The question is which of 13 crystals of four elements has a density of 5.550 g/cm³, within 0.300 g/cm³. The density is calculated one candidate at a time with r2SCAN+rVV10 in the unnamed plane-wave code.

The table below lists the mean atomic mass of each candidate, which is already known.

```
candidate            mean atomic mass (u)
ZrSi3Ge2C2 (P3m1)                   43.10
Sn2PbSe2S (P3m1)                   105.77
Ti3W2MoSe12 (P-62m)                 86.38
Y2ZnNiO6 (R-3)                      39.79
In2Sb3As4N3 (P3m1)                  78.05
MgHfAl2O6 (R32)                     35.28
HfSiSnC (R3m)                       84.32
CsKNb2O6 (P4/mmm)                   45.38
PbAs2Te2Se2 (R-3m)                 110.03
PdPtSiGe (Pmn2_1)                  100.55
NiCu7Ag2Ir2 (Pmm2)                  91.97
MgTiGe2O5 (P3m1)                    33.05
In2B4AsN5 (Cm)                      34.82
```

Earlier results for crystals of four elements show that those with a higher mean atomic mass mostly have a higher density. This trend guides the choice of candidates. The calculation for In2B4AsN5 comes first. It yields 4.003 g/cm³. This is too low. A crystal with a higher mean atomic mass is next: CsKNb2O6, with 45.38 u. It gives 5.677 g/cm³. This crystal meets the requirement. The search ends after two runs.